Screening zinc vacancies for defect formation energy

Calculations with MACE-MPA-0 in MACE determine the defect formation energy of 12 zinc vacancies, one at a time, until one comes to 3.619 eV, within 0.100 eV.

Below is the outward shift of the neighbours of each candidate, taken from earlier calculations.

```
candidate,crystal structure,defect,mean outward shift of neighbours (Å)
ZnCdSeS,P3m1,"Zn vacancy, −1.5% biaxial strain in the (0001) plane, cell of 35 atoms",-0.060
MgZnSn2O6,R3,"Zn vacancy, cell of 39 atoms",0.117
Zn2SnO4,spinel,"Zn vacancy, cell of 27 atoms",0.147
Mg5Zn2O7,C2/m,"Zn vacancy, cell of 27 atoms",0.115
Zn3Cd2S5,R3m,"Zn vacancy (site 2 of 3), cell of 29 atoms",0.080
Zn5SeS4,R3m,"Zn vacancy (site 5 of 5), cell of 29 atoms",0.013
Zn2TeSe,P3m1,"Zn vacancy (site 5 of 6), cell of 35 atoms",-0.177
MgZnGe2O6,R3,"Zn vacancy, cell of 39 atoms",0.075
ZnBe3O4,I-42m,"Zn vacancy, +0.5% biaxial strain in the (001) plane, cell of 31 atoms",0.095
ZnCdSn2As4,I-4,"Zn vacancy, cell of 39 atoms",-0.237
Mg2ZnCdO4,Cm,"Zn vacancy (site 1 of 2), cell of 31 atoms",0.113
ZnCo2S4,spinel,"Zn vacancy, cell of 27 atoms",0.007
```

Earlier data on zinc vacancies show that the defect formation energy is mostly higher where the outward shift of the neighbours is larger. This holds for zinc vacancies and directs the search.

The search starts with the Zn vacancy in MgZnGe2O6, which gives 4.509 eV.

With the value too high, the next candidate is the Zn vacancy in ZnCo2S4, with a smaller outward shift of the neighbours (0.007 Å). It yields 1.647 eV.

With the value too low, the next candidate is the Zn vacancy in Zn5SeS4, with a larger outward shift of the neighbours (0.013 Å). It yields 3.634 eV.

This is the crystal that was looked for, and the search ends.